The search covers 13 crystals of the Cu3Au type that contain gold for a bulk modulus of 144.7 GPa, within 2.0 GPa. Each candidate is run separately with PET-OMAD-S in UPET 0.3.1.

The table lists the formation energy of each candidate, as known from earlier calculations.

| candidate | formation energy (eV/atom) |
|---|---|
| Zn3Au | -0.16 |
| LiAu3 | -0.36 |
| Au3Pd | -0.08 |
| AuPd3 | -0.05 |
| CuAu3 | -0.03 |
| AlAu3 | -0.21 |
| Cu3Au | -0.05 |
| AuPt3 | 0.05 |
| Ag3Au | -0.04 |
| MgAu3 | -0.40 |
| Ti3Au | -0.28 |
| ZnAu3 | -0.15 |
| Cd3Au | -0.12 |

Earlier results for crystals of the Cu3Au type that contain gold show that a higher formation energy mostly goes with a higher bulk modulus, which guides the choice. First candidate: AuPt3, with a bulk modulus of 238.6 GPa. To come down, the next choice is Ti3Au, whose formation energy of -0.28 eV/atom is lower. It gives 129.7 GPa. A straight line through the last two results puts the target at a formation energy of about -0.23 eV/atom. Of those left, AlAu3 comes nearest (-0.21 eV/atom) and gives 144.3 GPa. This crystal is the one the search was looking for.